The aim is to identify the number of layers for which the band gap of Ga2SeS (P-3m1) equals 1.45 eV to within 0.04 eV. This is addressed by calculations with GPAW 26.7.0 at the PBE+D3(BJ) level. Only the settings 1, 2, 3 and 4 layers could be sampled in the runs.

The first calculation, at 1 layer, gives 2.24 eV. Since the value at the extreme setting used first was too high, the search was continued on the only remaining side, with 3 layers. A value of 1.55 eV was obtained.

The target has not yet been reached in the direction taken, and the search is continued at 4 layers, where 1.44 eV is obtained. This result meets the target within the tolerance. The search was accordingly concluded, three runs having been made in all.